### Point defects in crystals that contain silicon: picking one by its maximum gap near the Fermi level

Which of these 9 point defects in crystals that contain silicon has a maximum gap near the Fermi level of 0.7 eV, within 0.1 eV? We find out by running PBEsol in VASP 6.6.1 on one candidate at a time. Earlier calculations tell us the change in volume per atom of all the candidates. Let us write them down.

```
candidate  crystal structure                                           defect  change in volume (%)
TiSiC2                P6_3mc                       Nb-doped, cell of 32 atoms                   0.8
OsSi                      R3  6.25% Ir, +1% biaxial strain in the (111) plane                   0.1
SiCO4                   P2_1                       Al-doped, cell of 24 atoms                  15.9
TiNiSi          half-Heusler                                           25% Co                   0.1
Al2SiO5                 Pnma                       In-doped, cell of 32 atoms                   2.6
Si5GeN8                   Pm                        B-doped, cell of 28 atoms                  -2.4
Si2GeN4                   Cc                        C-doped, cell of 28 atoms                   1.2
Si7SnC8                   Cm                        B-doped, cell of 32 atoms                   1.3
SiGeN2O                   Cm                        F-doped, cell of 30 atoms                   1.8
```

If we look at earlier results for point defects in crystals that contain silicon, a larger change in volume per atom mostly comes with a larger maximum gap near the Fermi level. We choose the next candidate with that in mind.

We begin with OsSi with 6.25% Ir and get 0.4 eV. Since we're below the target, we try Nb-doped TiSiC2, with its larger change in volume per atom of 0.8 %. It gives 0.8 eV. Here we find it: this is the crystal we are after.